The aim is to find, by calculation with r2SCAN in VASP, the pressure for which the mean nearest-neighbour distance of RbIn2AgBr8 (P-1) equals 2.704 Å within 0.003 Å. Calculations are available at 0, 1, 2 and 4 GPa and at no other settings.

The search opens with a run at 0 GPa, which gives 2.720 Å. So far the result is too high. It is known that pressure usually brings the atoms closer together, and this points the search toward 1 GPa. The value there is 2.703 Å. This meets the target: at 1 GPa, the value is 2.703 Å, after two runs in total. An interpolation between the runs places the exact value of 2.704 Å at about 0.94 GPa.